**Control of lattice parameter a in Si2Ge (Imm2) by pressure**

The task is to find the pressure at which Si2Ge (Imm2) has a lattice parameter a of 3.8909 Å, to within 0.0010 Å. Calculations with Tersoff, run in LAMMPS 22 Jul 2025, are used for this. The setting can take only the values 0, 0.5, 1 and 2 GPa, and each run uses one of these.

Starting at 0 GPa, the calculation gives 3.8941 Å. So far the value is too high. It is known that pressure usually shortens the lattice parameters. The search therefore moves to 1 GPa, with the result 3.8801 Å. Since the target falls between the values at 0 GPa and 1 GPa, the next run is at 0.5 GPa. It gives 3.8870 Å. No setting meets the target. The target of 3.8909 Å lies between the results for 0 GPa and 0.5 GPa, which are neighbouring settings, but neither result is within the tolerance. The closest is 0 GPa, with 3.8941 Å. A straight line between the two results reaches 3.8909 Å at about 0.23 GPa.